The target is a minimum direct gap of 1.25 eV for KTi2BiO6 (Fm-3m). A deviation of up to 0.01 eV is acceptable. We change the pressure and calculate with PBE+SOC in the unnamed code. Keep in mind that only a few settings are available. They are 0, 2, 4, 6 and 8 GPa.

We begin at 0 GPa. The first run gives 1.09 eV.

A result that is too low at the outermost setting leaves only one direction open. The subsequent run therefore used 2 GPa, for which the value was 1.13 eV.

Let us use a straight line through the last two results. It suggests about 8.0 GPa. The closest setting we can run is 8 GPa. The result there is 1.25 eV.

We have hit the target within the tolerance. The search is over.